# Screening films with (11-20) faces that contain nitrogen by density of states near the Fermi level

Which of these 9 films with (11-20) faces that contain nitrogen has a density of states near the Fermi level of 0.69 states/eV per atom, within 0.01 states/eV per atom? We find out by calculating one candidate after another with PBE in VASP. Here is the mean nearest-neighbour distance of each candidate, known from earlier calculations:

| candidate | crystal structure | film | mean nearest-neighbour distance (Å) |
|---|---|---|---|
| HfNbN2(11-20) | P-6m2 | 9.1 Å | 2.145 |
| Ta2MoN3(11-20) | – | 9 Å, Mo at the surface | 2.150 |
| Ta5Nb2N7(11-20) | – | 10 Å, Nb at the surface | 2.177 |
| TaVN2(11-20) | P-6m2 | 7.2 Å | 2.038 |
| VN(11-20) | WC type | 6.9 Å | 1.986 |
| TaN(11-20) | – | 10 Å, Ta at the surface | 2.174 |
| Mo2N(11-20) | R-3m | 4.4 Å | 1.987 |
| TiNbN2(11-20) | P-6m2 | 7.3 Å | 2.078 |
| VMoN2(11-20) | P-6m2 | 4.2 Å | 2.005 |

Earlier results on films with (11-20) faces that contain nitrogen link the two properties. Where the mean nearest-neighbour distance is larger, the density of states near the Fermi level is mostly lower, and this guides which candidate to try.

First candidate: VMoN2(11-20). Its density of states near the Fermi level comes out at 0.80 states/eV per atom. Since that is too high, we pick a crystal with a larger mean nearest-neighbour distance, namely TiNbN2(11-20) at 2.078 Å. It gives 0.50 states/eV per atom. On a straight line through the last two points, the target needs a mean nearest-neighbour distance of roughly 2.032 Å. Nearest among those left: TaVN2(11-20), at 2.038 Å. It gives 0.68 states/eV per atom. That fits, so the search stops with this crystal after three runs.